Searching films with (100) faces for a wanted work function

Problem: which of 13 films with (100) faces has a work function of 3.373 eV, to within 0.040 eV? We calculate the work function with PBE in GPAW, one candidate at a time. Earlier calculations give the mean nearest-neighbour distance of each candidate, as listed in the table below.

```json
[
  {"candidate": "TiMoSi2(100)", "crystal structure": "–", "film": "8 Å, Ti at the surface", "mean nearest-neighbour distance (Å)": 2.45},
  {"candidate": "ScVGe2(100)", "crystal structure": "Pmn2_1", "film": "3.7 Å", "mean nearest-neighbour distance (Å)": 2.59},
  {"candidate": "ZrHfSi2(100)", "crystal structure": "P2_1/m", "film": "10.6 Å", "mean nearest-neighbour distance (Å)": 2.62},
  {"candidate": "Al3In(100)", "crystal structure": "I4/mmm", "film": "6.3 Å", "mean nearest-neighbour distance (Å)": 2.95},
  {"candidate": "ScVSi2(100)", "crystal structure": "Pmn2_1", "film": "3.6 Å", "mean nearest-neighbour distance (Å)": 2.48},
  {"candidate": "Nb2As3P(100)", "crystal structure": "C2/m", "film": "4.6 Å", "mean nearest-neighbour distance (Å)": 2.60},
  {"candidate": "LaRuSi3(100)", "crystal structure": "I4mm", "film": "6.4 Å", "mean nearest-neighbour distance (Å)": 2.54},
  {"candidate": "LiIn4Cu(100)", "crystal structure": "I422", "film": "6.7 Å", "mean nearest-neighbour distance (Å)": 2.77},
  {"candidate": "PdSi(100)", "crystal structure": "Pnma", "film": "5.6 Å", "mean nearest-neighbour distance (Å)": 2.42},
  {"candidate": "Y3Ag2(100)", "crystal structure": "P4/mbm", "film": "8.3 Å", "mean nearest-neighbour distance (Å)": 2.98},
  {"candidate": "TiGa3(100)", "crystal structure": "I4/mmm", "film": "7.6 Å", "mean nearest-neighbour distance (Å)": 2.71},
  {"candidate": "WP2(100)", "crystal structure": "C2/m", "film": "3.7 Å", "mean nearest-neighbour distance (Å)": 2.44},
  {"candidate": "Nb2AsP(100)", "crystal structure": "Imm2", "film": "10.2 Å", "mean nearest-neighbour distance (Å)": 2.51}
]
```

For films with (100) faces, earlier results suggest a simple rule: a larger mean nearest-neighbour distance usually means a smaller work function. We let this rule steer the search.

Starting with PdSi(100), we find a work function of 4.906 eV. The value exceeds the target. Next is Y3Ag2(100), with a larger mean nearest-neighbour distance, namely 2.98 Å. The calculation gives 3.390 eV. The search ends here, since this is the crystal we wanted.